### Crystals of space group Cm that contain sulfur screened for a target minimum direct gap

Among 10 crystals of space group Cm that contain sulfur, the task is to find one with a minimum direct gap of 1.04 eV, within 0.03 eV. The minimum direct gap is calculated with LDA in FLEUR, one candidate at a time. All calculations used structures that had been relaxed beforehand with PBE+D3(BJ).

The known mean atomic mass of all candidates is listed below.

<table>
<tr><th>candidate</th><th>mean atomic mass (u)</th></tr>
<tr><td>WMoS4</td><td>68</td></tr>
<tr><td>WMo2S6</td><td>63</td></tr>
<tr><td>PtSn2SeS5</td><td>75</td></tr>
<tr><td>Sn3Se4S2</td><td>82</td></tr>
<tr><td>W3SeS5</td><td>88</td></tr>
<tr><td>ZrHfSe2S2</td><td>82</td></tr>
<tr><td>AlInS3</td><td>48</td></tr>
<tr><td>Mo4Se7S</td><td>81</td></tr>
<tr><td>Sn2SeS3</td><td>69</td></tr>
<tr><td>Sn3Se2S4</td><td>71</td></tr>
</table>

Earlier results for crystals of space group Cm that contain sulfur show that those with a higher mean atomic mass mostly have a smaller minimum direct gap. This guides the choice of candidates.

The search begins with WMo2S6. Its minimum direct gap is 1.18 eV. That is too high. A candidate with a higher mean atomic mass is needed, so WMoS4 (68 u) comes next and gives 1.55 eV. Contrary to the rule of thumb, WMoS4 moved the result further from the target. This shows that the mean atomic mass is not all that matters. We continue. Since the value is too high, the next choice is Sn3Se4S2, with a higher mean atomic mass of 82 u. The result is 0.71 eV. From the last two results, a straight line reaches the target at a mean atomic mass of roughly 76 u. The remaining candidate closest to this is PtSn2SeS5, at 75 u, and it gives 1.04 eV. With this result, the search for a crystal near 1.04 eV is complete.